The question is which of 11 crystals that contain gallium has a band gap of 3.123 eV, within 0.100 eV. We calculate the band gap for one candidate at a time, with LDA in VASP. Earlier calculations already give the mean nearest-neighbour distance for every candidate. These values are collected in the following table.

| candidate | structure | mean nearest-neighbour distance (Å) |
|---|---|---|
| Al2Ga2InP5 | Imm2 | 2.37 |
| AlGa2N3 | Immm | 2.05 |
| AlGa3In2Sb6 | P3m1 | 2.66 |
| GaAlN2 | Pm | 1.89 |
| AlGaIn2Sb3As | Pm | 2.61 |
| TaGaO4 | C2 | 1.82 |
| GaBSbP | P3m1 | 2.13 |
| Sc2GaN3 | Immm | 2.15 |
| GaSbN2 | P-4m2 | 2.03 |
| Ga5As3N2 | I-4m2 | 2.18 |
| GaSe | P6_3/mmc | 2.42 |

Previous results for crystals that contain gallium suggest a rule we can use here: a larger mean nearest-neighbour distance mostly comes with a smaller band gap. We pick candidates accordingly. We begin with GaBSbP. Result: 0.555 eV. Since we are below the target, we move to a smaller mean nearest-neighbour distance. TaGaO4, at 1.82 Å, gives 3.297 eV. A straight line through the two latest points gives a mean nearest-neighbour distance of about 1.84 Å. The nearest candidate left is GaAlN2 (1.89 Å), which gives 3.101 eV. This value matches the target of 3.123 eV, so the crystal is the one sought, and we stop here.